### Locating the biaxial strain in the plane normal to [001] at which GaN (zinc blende) attains a given pressure

Calculations with r2SCAN in the unnamed code are used to locate the biaxial strain in the plane normal to [001] at which the pressure of GaN (zinc blende) reaches 0.94 GPa to within 0.30 GPa. Runs are limited to -3, -2.5, -2, -1.5, -1 and -0.5 %, and no intermediate settings are available.

We begin at -3 %, which gives 6.09 GPa. Physically, stretching a crystal lowers the pressure in it. As the value so far is too high, the next run was made with -2.5 %, which yields 4.99 GPa. Drawing a straight line through the two most recent points gives about -0.66 % for the target. The closest setting we can use is -0.5 %, and it yields 0.93 GPa. With this, the target of 0.94 GPa is met within the tolerance, and the search stops here.